Which of the crystals of space group Pmm2 has the wanted density?

Question: which of these 11 crystals of space group Pmm2 reaches a density of 9.2 g/cm³, within 0.1 g/cm³? We answer it with PBE in CP2K, one candidate per run.

We already know the mean atomic mass of all candidates. The table gives it.

| candidate | mean atomic mass (u) |
|---|---|
| GaAl3As4 | 56.29 |
| La2Pt2SiGe | 128.12 |
| HfNbSiGe | 93.03 |
| Nb3Al3Ru2 | 70.23 |
| ZrHf2TiSi4 | 76.05 |
| TiVGe2 | 61.02 |
| TiNbW2Si4 | 77.60 |
| Sn2TeN | 94.76 |
| HfW2GeO10 | 55.63 |
| TaVSnC | 90.65 |
| ZrHfPb2O6 | 78.01 |

Among crystals of space group Pmm2, the density is mostly higher where the mean atomic mass is higher. This is known from earlier results. We choose candidates with it in mind.

The search begins with TiNbW2Si4, which gives 8.4 g/cm³. The result is too low, so we go to a higher mean atomic mass. The next candidate is TaVSnC (mean atomic mass 90.65 u). We get 8.5 g/cm³. This is too low. So we pick a crystal with a higher mean atomic mass: Sn2TeN, with 94.76 u. It gives 6.4 g/cm³. The rule of thumb fails for Sn2TeN. Its result moved away from the target. So the mean atomic mass alone does not decide it. We go on. Since the value is too low, a crystal with a higher mean atomic mass is chosen next. This is La2Pt2SiGe, with 128.12 u, and it gives 9.2 g/cm³. This value is close enough to 9.2 g/cm³. We have found our crystal.